### Targeting a given work function within films that contain magnesium

Among 13 films that contain magnesium, a crystal with a work function of 4.900 eV, within 0.070 eV, was sought. The work function was calculated for one candidate at a time with r2SCAN in VASP. The candidates and their mean nearest-neighbour distances, as obtained in earlier calculations, are as follows.

```
candidate        crystal structure    film  mean nearest-neighbour distance (Å)
MgZnO2(010)                   Cmmm   3.9 Å                                 1.90
YMgTl(10-10)                 P-62m  19.4 Å                                 3.01
MgZr(11-20)                   R-3m   9.1 Å                                 2.96
Mg2PtSn(0001)             P6_3/mmc   8.4 Å                                 2.71
MgAg3(111)              Cu3Au type   7.1 Å                                 2.91
Mg2Cu3Si(10-10)           P6_3/mmc   8.6 Å                                 2.52
MgIr2Si(110)               Heusler   6.3 Å                                 2.53
MgReN2(11-20)             P6_3/mmc   4.3 Å                                 1.89
MgGaNi2(110)               Heusler   8.3 Å                                 2.48
MgAl2Cu(001)                  Cmcm  14.1 Å                                 2.53
Mg2Cu2SnSb(100)             Pmn2_1   6.5 Å                                 2.61
BaMg2(10-10)              P6_3/mmc  11.4 Å                                 3.31
Mg2Pb(10-10)             CdI2 type  11.7 Å                                 3.04
```

Within films that contain magnesium, earlier results link a larger mean nearest-neighbour distance to a smaller work function in most cases. The candidates were chosen on this basis.

The calculation for Mg2Pb(10-10), taken first, yields 3.620 eV.

To raise the result, a candidate with a smaller mean nearest-neighbour distance was selected: MgGaNi2(110), with 2.48 Å. It gives 4.303 eV.

Linear estimate: a mean nearest-neighbour distance of about 1.99 Å. Nearest remaining candidate: MgZnO2(010), with 1.90 Å. Result: 4.883 eV.

The result matches the target of 4.900 eV within the tolerance, so this is the crystal sought.